To find the pressure that brings the lattice parameter a of Sr2TiSnO6 (Fm-3m) to 7.83 Å (within 0.01 Å), I ran a series of PBE calculations in GPAW. I can only run the calculations at 0, 5, 10 and 15 GPa, so the answer has to come from one of those settings.

I started at 0 GPa and got 8.04 Å. The current value is too high. I went to 5 GPa because pressure usually shortens the lattice parameters, and that run returned 7.97 Å. A straight line through the last two runs reaches the target at about 15.0 GPa. The nearest setting I can use is 15 GPa, which gives 7.83 Å. That is within the tolerance, so I stopped there.